### Selection among crystals that contain gallium by effective electron mass

Which of 10 crystals that contain gallium has an effective electron mass of 0.415 mₑ, within 0.010 mₑ, is determined by calculating the effective electron mass of one candidate at a time with PBE in SIESTA 5.4.2. Before these calculations, all structures were relaxed with PBEsol. Values of band gap for the candidates, as obtained in earlier calculations, are collected below.

| candidate | structure | band gap (eV) |
|---|---|---|
| GaIn2BN4 | P3m1 | 0.52 |
| Y4AlGaN6 | R3 | 2.08 |
| Al2GaInSbAs3 | P2_1 | 0.77 |
| GaIn4P5 | Imm2 | 0.94 |
| ScGa2InO6 | P-3m1 | 2.17 |
| ScAlGa4In2O12 | P1 | 2.17 |
| YGaIn2N4 | I-4 | 1.15 |
| RbGaH8N4 | P4/n | 3.28 |
| Y2GaBN4 | Pm | 1.76 |
| Sc2AlGa4InO12 | P1 | 2.66 |

For crystals that contain gallium, earlier results indicate that the effective electron mass is mostly larger where the band gap is larger. This trend is used to select the next candidate.

1. The first candidate is ScAlGa4In2O12, with a calculated effective electron mass of 0.261 mₑ.
2. With the value too low, the next choice is Sc2AlGa4InO12, whose band gap of 2.66 eV is larger. The calculation gives 0.317 mₑ.
3. Since the value falls short of the target, the search moves to a larger band gap and takes RbGaH8N4 (3.28 eV). Its result is 0.414 mₑ.

The value is within the tolerance of the target, so this is the crystal that was looked for, and three runs were needed.